This section determines the strain along [001] under uniaxial stress at which LaIrGe (I4_1md) has a uniaxial stress of 1.025 GPa, to within 0.100 GPa, using PBEsol calculations in CP2K. Only a fixed set of settings could be run, namely -1.6, -0.8, +0.8 and +1.6 %.

The starting point was +1.6 %, where the value came out as 1.323 GPa. The last result was too high, and because more stretching needs more tensile stress, the following run used −0.8 %. It returned −0.744 GPa. Since the target falls between the values at −0.8 % and +1.6 %, the next run was at +0.8 %, between the two. The result was 0.692 GPa. This search found no suitable setting. For the neighbouring settings +0.8 % and +1.6 %, the results lie on either side of 1.025 GPa, each outside the tolerance. I take +1.6 %, at 1.323 GPa, as the closest, and linear interpolation suggests about +1.22 %.